# Search among films with (110) faces for a given electron affinity

Task: among 13 films with (110) faces, find one with an electron affinity of 1.44 eV, within 0.07 eV. Method: HSE06. Program: VASP 6.6.1. One candidate per run. The structures used here come from a relaxation with LDA. That step came first. Known values of band gap from earlier calculations are given in the table for each candidate.

```
candidate       crystal structure                     film  band gap (eV)
InCuTe2(110)                I-42d                    6.5 Å            0.8
ScInN2(110)                P4/mmm                    9.0 Å            1.1
TiO2(110)                I4_1/amd                    5.3 Å            4.5
AlP(110)              zinc blende                    7.7 Å            2.1
GaAs(110)                    Pa-3                   12.2 Å            0.8
InSb(110)                       –  14 Å, Sb at the surface            1.3
BeSe(110)             zinc blende                    5.4 Å            2.6
LuYN2(110)                 P4/mmm                    7.1 Å            1.2
ZnGeAs2(110)                    –   8 Å, As at the surface            0.9
Cs2NaScF6(110)              Fm-3m                   12.1 Å            7.8
Ga2S3(110)                   Imm2                   13.7 Å            3.5
ZnTe(110)             zinc blende                    8.5 Å            2.8
InAlN2(110)                 I-42d                    9.9 Å            2.2
```

Among films with (110) faces, a larger band gap mostly goes with a smaller electron affinity, according to earlier results. We use this to choose the next candidate. Run 1 is for Ga2S3(110). It gives 3.61 eV. The result is too high. Next is a crystal with a larger band gap: Cs2NaScF6(110), with 7.8 eV. It gives 1.45 eV. It meets the target of 1.44 eV within the tolerance. The search stops after two runs.